Calculations with MACE-MPA-0 in MACE 0.3.16 are made, candidate by candidate, to find which of 9 crystals of space group P-43m reaches a Debye temperature of 299.9 K within 10.0 K.

Each candidate is listed below with its known mean atomic mass.

| candidate | mean atomic mass (u) |
|---|---|
| Al4Sb3P | 63.02 |
| ZnCd3O4 | 58.33 |
| Si3P4 | 29.74 |
| Nb2Cd3As4 | 91.41 |
| InB3N4 | 25.41 |
| Si7C | 26.08 |
| Nb2Cd3Bi4 | 151.00 |
| Nb2Cd3Sb4 | 112.23 |
| Nb2Cd3P4 | 71.88 |

Among crystals of space group P-43m, a higher mean atomic mass has mostly gone with a lower Debye temperature in earlier results. The choice of candidate is guided by this.

The Debye temperature of Si7C, taken first, comes out as 508.3 K.

As the last value lies above the target, Nb2Cd3P4, with a higher mean atomic mass of 71.88 u, follows. It yields 249.9 K.

A straight line through the last two results puts the target at a mean atomic mass of about 63.02 u. Of the remaining candidates, Al4Sb3P comes nearest (63.02 u) and gives 302.1 K.

This crystal is therefore the one sought, and the search ends after three runs.